For Zr2TiPb3O9 (Cmmm) I look for the pressure that brings the lattice parameter c to 4.002 Å, give or take 0.004 Å, using r2SCAN+rVV10 in VASP. My calculations are restricted to 0, 3, 6 and 12 GPa, so the answer has to come from those runs.

At 0 GPa the first run gives 4.047 Å.

Pressure usually shortens the lattice parameters. With the current value too high, that points me to 6 GPa, and the run there gives 4.004 Å.

Close enough to 4.002 Å. I stop the search after two runs.